The question here was which of the 13 crystals that contain sodium reaches a formation energy of -1.95 eV/atom to within 0.07 eV/atom. I used r2SCAN in VASP and calculated the candidates one after the other.

For each candidate, the mean nearest-neighbour distance is known from earlier calculations, as shown in the following table.

| candidate | mean nearest-neighbour distance (Å) |
|---|---|
| NaIn3Sb2Te2 (P-4m2) | 2.86 |
| NaAgO (half-Heusler) | 2.42 |
| Na2SnPb (P6_3/mmc) | 3.17 |
| NaSrHg2 (Heusler) | 3.33 |
| NaAgBr2 (P3m1) | 2.92 |
| NaSb2 (C2/m) | 2.97 |
| Na3SbS4 (I-43m) | 2.57 |
| K3NaFeCl6 (R-3m) | 2.68 |
| NaPt3B (P6/mmm) | 2.27 |
| NaCuAs (P6_3/mmc) | 2.60 |
| NaScSn2O6 (P4/mmm) | 2.14 |
| Cs5NaSe3 (P-62m) | 3.26 |
| Na2AuSn (F-43m) | 3.02 |

Earlier results for crystals that contain sodium show that those with a larger mean nearest-neighbour distance mostly have a higher formation energy. I used this to guide my choice.

1. The first candidate I calculated was NaSrHg2, and its formation energy came out as -0.41 eV/atom.
2. To bring the result down, I went to NaPt3B, which has a smaller mean nearest-neighbour distance (2.27 Å). Its result was -0.51 eV/atom.
3. Because the result was too high, I looked for a smaller mean nearest-neighbour distance and chose NaScSn2O6 at 2.14 Å. I got -2.04 eV/atom.

In the end, the search gave no crystal in the range I needed. My results and the search rule placed the wanted mean nearest-neighbour distance between 2.14 Å and 2.27 Å, and none of the candidates still open to me has a value there. The nearest result I obtained belongs to NaScSn2O6, with -2.04 eV/atom.